We look for the strain along [001] under uniaxial stress at which Al3Fe5 (Cmmm) has a uniaxial stress of -2.586 GPa (to within 0.500 GPa), using PBEsol in VASP 6.6.1. Runs can be performed at -1.5, -0.75, +0.75 and +1.5 %, but not at any intermediate setting.

We start at -1.5 %, which gives -5.020 GPa. The result so far is too low. Since more stretching needs more tensile stress, we move to +0.75 %, which gives 2.351 GPa. By a linear estimate the target lies near -0.76 %. The nearest setting we can use is -0.75 %, which gives -2.449 GPa. That result meets the target of -2.586 GPa within the tolerance, and we stop after three runs.

The table below lists all runs described above, in the order in which they were made.

| strain (%) | uniaxial stress (GPa) |
|---|---|
| -1.5 | -5.020 |
| 0.75 | 2.351 |
| -0.75 | -2.449 |